Of 10 crystals of space group Pm that contain selenium, the aim was to identify one with a density of states near the Fermi level of 0.28 states/eV per atom, to within 0.02 states/eV per atom. The density of states near the Fermi level was obtained with rVV10 in the unnamed plane-wave code, candidate by candidate. The volume per atom of each candidate was already known from earlier calculations and is listed below.

| candidate | volume per atom (Å³) |
|---|---|
| Cd3SnTe2Se2 | 27.785 |
| ZnSnTeSe | 30.134 |
| CdSnTeSe | 29.558 |
| MoSnSeS3 | 22.557 |
| ReMoSeS3 | 18.980 |
| HgSnTeSe | 29.371 |
| Cu2Ge2TeSe2S | 21.067 |
| NbMoSeS3 | 19.814 |
| HfTiSe6 | 23.115 |
| Hg3SnTe2Se2 | 28.309 |

Earlier results for crystals of space group Pm that contain selenium showed that those with a larger volume per atom mostly had a lower density of states near the Fermi level, and this guided the choice of candidates. Starting with Cu2Ge2TeSe2S, the density of states near the Fermi level was found to be 0.47 states/eV per atom. Since the result was too high, the next candidate was chosen with a larger volume per atom. This was Cd3SnTe2Se2 (27.785 Å³), which gave 0.27 states/eV per atom. With this result the crystal being looked for had been found, after two runs.